### Search over pressure for a target volume per atom in Pt3Ge (C2/m)

For Pt3Ge (C2/m), runs with PBEsol in Quantum ESPRESSO search for the pressure that brings the volume per atom to 14.3 Å³, within 0.1 Å³. Runs are possible only at 0, 3, 6 and 12 GPa.

With 0 GPa as the starting point, the value is 15.0 Å³. Next is 3 GPa, chosen because pressure lowers the volume per atom and the value so far is too high. It gives 14.8 Å³.

From the last two results, a straight line suggests roughly 10.5 GPa. The nearest choice is 12 GPa, which gives 14.3 Å³. This falls within the tolerance, so the search for 14.3 Å³ ends with three runs.